Which of 12 crystals of space group P6_3/mmc has a minimum direct gap of 5.045 eV, within 0.080 eV? You calculate the minimum direct gap for one candidate at a time with rev-vdW-DF2 in Quantum ESPRESSO 7.5. The table gives the mean atomic mass, already known, for every candidate.

| candidate | mean atomic mass (u) |
|---|---|
| AlB2N3 | 15.10 |
| C | 12.01 |
| GaSe | 74.35 |
| HBr | 40.46 |
| GaS | 50.89 |
| MoSe2 | 84.63 |
| SnTe | 123.16 |
| MoS2 | 53.36 |
| InSe | 96.90 |
| SiC | 20.05 |
| ZnO | 40.69 |
| CrSe2 | 69.98 |

We pick candidates with a simple rule that holds for crystals of space group P6_3/mmc: a higher mean atomic mass usually comes with a smaller minimum direct gap.

The search begins with SiC. The calculation yields a minimum direct gap of 0.906 eV. The result lies below the target. You move to a lower mean atomic mass and pick C (12.01 u), which yields 5.006 eV. The value is close enough to 5.045 eV, so this crystal is the answer.